**Adjusting pressure to reach a chosen change in volume per atom in MgZnSn2O6 (R3)**

Goal: a change in volume per atom of −5.0 % (tolerance 0.2 %) for MgZnSn2O6 (R3), by adjusting the pressure. Method: SevenNet-0 in SevenNet. In this setup, runs are possible only at 2, 4, 6 and 8 GPa.

I started at 6 GPa and obtained −3.8 %.

The value is above the target. To find the direction, I tried 8 GPa, which gave −4.9 %. The result lies within the tolerance of the target, so no further runs are needed.